We look for the share of Pb replaced by Si that brings the formation energy of YAgPb (P-62m) to -0.63 eV/atom, within 0.01 eV/atom, using PBE calculations in VASP 6.6.1. Only the settings 0, 33.3, 66.7 and 100 % are available for runs.

The search starts at 0 %, which gives -0.41 eV/atom.

An extreme setting was tried first, and its value is too high. The search therefore moves to the remaining side, starting with 33.3 %, which yields -0.45 eV/atom.

The last step went the right way but not far enough. The next run, at 66.7 %, gives -0.52 eV/atom.

Right direction, too short a step. Going further, to 100 %, gives -0.62 eV/atom.

That is within the tolerance. The search stops here, after four runs.